Which of 14 crystals of space group R-3m that contain carbon has a product of resistivity and mean free path of 9.25 ×10⁻¹⁶ Ω m², within 0.70 ×10⁻¹⁶ Ω m²? Candidates are calculated one after another with r2SCAN in the unnamed code.

Below, the volume per atom of each candidate is given as found in earlier calculations.

| candidate | volume per atom (Å³) |
|---|---|
| Ti2AsC | 13.4 |
| TiVC2 | 9.5 |
| Ti2C | 13.2 |
| Zr2C | 17.3 |
| Hf2C | 16.3 |
| VMoC2 | 9.6 |
| ZrVC2 | 10.9 |
| Sc2C | 17.7 |
| V2AlC | 12.1 |
| ZrNbC2 | 12.1 |
| NbAlC2 | 10.5 |
| Nb2GaC | 14.6 |
| TaVC2 | 10.1 |
| ScNbC2 | 11.8 |

Within crystals of space group R-3m that contain carbon, earlier results link a larger volume per atom to a larger product of resistivity and mean free path in most cases, which guides the choice of candidates. The first candidate is VMoC2, with a product of resistivity and mean free path of 6.12 ×10⁻¹⁶ Ω m². Since the result falls short of the target, ZrVC2 follows, its volume per atom being larger at 10.9 Å³. The result is 11.28 ×10⁻¹⁶ Ω m². On a straight line through the previous two results, the target falls at a volume per atom of about 10.4 Å³. Next is NbAlC2 (10.5 Å³), giving 17.80 ×10⁻¹⁶ Ω m². The result for NbAlC2 moved away from the target, against the rule of thumb, so the volume per atom is not all that counts. Since the result exceeds the target, TaVC2 follows, its volume per atom being smaller at 10.1 Å³. The result is 9.46 ×10⁻¹⁶ Ω m². This crystal matches the target of 9.25 ×10⁻¹⁶ Ω m² and is the one that was looked for. The search ends after four runs.